**The ionisation energy of films with (11-20) faces and the search for a given value**

Which of 15 films with (11-20) faces has an ionisation energy of 4.536 eV, within 0.070 eV? To find out, I calculated the ionisation energy of the candidates one at a time with PBEsol in VASP 6.6.1.

For each candidate, the band gap has been calculated previously and is given in the following table.

<table>
<tr><th>candidate</th><th>crystal structure</th><th>film</th><th>band gap (eV)</th></tr>
<tr><td>YAlO3(11-20)</td><td>R-3c</td><td>7.9 Å</td><td>4.0</td></tr>
<tr><td>Cd2HgS3(11-20)</td><td>P3m1</td><td>6.2 Å</td><td>1.4</td></tr>
<tr><td>In2TlP3(11-20)</td><td>P3m1</td><td>6.3 Å</td><td>0.6</td></tr>
<tr><td>AgBiPI(11-20)</td><td>R3m</td><td>8.1 Å</td><td>0.7</td></tr>
<tr><td>Ga3In2Sb5(11-20)</td><td>R3m</td><td>4.4 Å</td><td>1.0</td></tr>
<tr><td>Bi(11-20)</td><td>R-3m</td><td>6.8 Å</td><td>0.2</td></tr>
<tr><td>GaInTe2(11-20)</td><td>R-3m</td><td>4.3 Å</td><td>0.4</td></tr>
<tr><td>SiSn(11-20)</td><td>wurtzite</td><td>6.3 Å, H-capped</td><td>1.9</td></tr>
<tr><td>ScAlN2(11-20)</td><td>P3m1</td><td>6.7 Å</td><td>2.3</td></tr>
<tr><td>Mg4TeSeS2(11-20)</td><td>P3m1</td><td>4.2 Å</td><td>3.1</td></tr>
<tr><td>Zn4CdTe2Se3(11-20)</td><td>R3m</td><td>8.3 Å</td><td>1.6</td></tr>
<tr><td>AgHF2(11-20)</td><td>R-3m</td><td>5.5 Å</td><td>2.0</td></tr>
<tr><td>MgZn2CdO4(11-20)</td><td>P3m1</td><td>8.3 Å</td><td>1.1</td></tr>
<tr><td>SrZn2SbAs(11-20)</td><td>P3m1</td><td>8.7 Å</td><td>0.7</td></tr>
<tr><td>MgZnCdO3(11-20)</td><td>P3m1</td><td>9.3 Å</td><td>0.7</td></tr>
</table>

To choose the next candidate, I relied on earlier results for films with (11-20) faces: those with a larger band gap mostly show a higher ionisation energy. For MgZn2CdO4(11-20), the first candidate, the result was 5.623 eV. The result being too high, the next candidate was Bi(11-20), which has a smaller band gap (0.2 eV). It gave 4.491 eV. This crystal is therefore the one sought, found after two runs.